# The volume per atom of GaSe (P-6m2) as a function of biaxial strain in the (0001) plane

For GaSe (P-6m2), the volume per atom depends on the biaxial strain in the (0001) plane. We look for the setting that gives 23.789 Å³, within 0.040 Å³, using PBE+D3(BJ) in GPAW. Only a fixed set of settings can be run: -2.25, -1.5, -0.75 and 0 %.

Our first run is at 0 %. It yields 24.540 Å³. Here the result is too high. Since stretching a crystal usually gives it more volume, we can tell where to look rather than guess. The next run uses -0.75 %, and it yields 24.285 Å³. Following the straight line through the last two runs leads to about -2.21 %. So the next run is at -2.25 %, which yields 23.773 Å³. This meets the target of 23.789 Å³ within the tolerance. The search took three runs.